Here 12 crystals with the zinc-blende structure are checked one at a time for a band gap of 0.9 eV, to within 0.2 eV, using PBE+D3(BJ) in GPAW 26.7.0. The crystal structures were relaxed beforehand with PBEsol.

The table below gives the mean atomic mass of each candidate, which is known beforehand.

```
candidate  mean atomic mass (u)
ZnO                       40.69
CdSe                      95.69
AlSb                      74.37
CdTe                     120.00
ZnS                       48.72
BeTe                      68.31
InAs                      94.87
GaP                       50.35
BN                        12.41
ZnTe                      96.49
LiI                       66.92
AlP                       28.98
```

Among crystals with the zinc-blende structure, a higher mean atomic mass has mostly gone with a smaller band gap in earlier results. That guides the choice here.

For BeTe, the first candidate, the calculation gives 3.0 eV. That is too high, so next is a crystal with a higher mean atomic mass. This is CdTe, at 120.00 u, and it gives 0.8 eV. Found it after two runs. The search ends.